**Matching a desired longitudinal speed of sound across crystals with the fluorite structure**

Calculations with VASP at the r2SCAN level are applied to 11 crystals with the fluorite structure, one at a time, to find a crystal whose longitudinal speed of sound is 4.999 km/s within 0.100 km/s. Earlier calculations provide the volume per atom for every candidate, as summarised below.

```json
[
  {"candidate": "CdF2", "volume per atom (Å³)": 13.1},
  {"candidate": "PbF2", "volume per atom (Å³)": 17.3},
  {"candidate": "LuH2", "volume per atom (Å³)": 10.3},
  {"candidate": "SrCl2", "volume per atom (Å³)": 28.5},
  {"candidate": "BaCl2", "volume per atom (Å³)": 33.4},
  {"candidate": "ScH2", "volume per atom (Å³)": 9.1},
  {"candidate": "LaH2", "volume per atom (Å³)": 15.1},
  {"candidate": "IrSi2", "volume per atom (Å³)": 15.3},
  {"candidate": "MnAl2", "volume per atom (Å³)": 17.6},
  {"candidate": "SrI2", "volume per atom (Å³)": 43.4},
  {"candidate": "CaF2", "volume per atom (Å³)": 13.5}
]
```

For crystals with the fluorite structure, earlier results show that the volume per atom and the longitudinal speed of sound mostly move in opposite directions, with a larger volume per atom usually coinciding with a lower longitudinal speed of sound, and the search made use of this.

Calculated first, PbF2 has a longitudinal speed of sound of 3.767 km/s. The value lies below the target, which points to a candidate whose volume per atom is smaller. For ScH2, with 9.1 Å³, the result is 8.397 km/s. On a linear estimate from the two latest results, the target corresponds to a volume per atom of roughly 15.1 Å³, so LaH2 (15.1 Å³), the closest of those left, is calculated next and yields 4.698 km/s. Because the last value is too low, CdF2 is chosen next for its smaller volume per atom of 13.1 Å³, yielding 5.050 km/s. The crystal thus satisfies the requirement, and the search concluded after four runs.